We look among 14 crystals of space group Pm that contain oxygen for one with a band gap of 0.7 eV, within 0.1 eV. The candidates are calculated one after the other with revTPSS, using VASP 6.6.1. The calculations use structures that had previously been relaxed with r2SCAN. For each candidate we already know the mean atomic mass, as listed below.

```
candidate    mean atomic mass (u)
YInO3                        50.3
Nb2BiSbO10                   48.3
Y7InO12                      46.5
FeHSeO                       38.0
Nb2VSbO10                    37.0
K2NaTaNb2O9                  40.8
MgZn3Cd4O8                   49.9
LaIn4Bi3O12                  70.9
YIn3O6                       52.9
KNa2TaNb2O9                  39.7
Ti2SnPb3O9                   65.3
ZrTi2Pb3O9                   63.5
La3In4BiO12                  63.8
HfTi2Pb3O9                   69.3
```

The choice is guided by earlier results for crystals of space group Pm that contain oxygen, in which those with a higher mean atomic mass mostly have a larger band gap as well. We start with YInO3. Its band gap is 2.1 eV. Since the value exceeds the target, the next candidate should have a lower mean atomic mass. This is Nb2VSbO10, at 37.0 u, which yields 0.7 eV. This crystal meets the requirement, and the search is complete.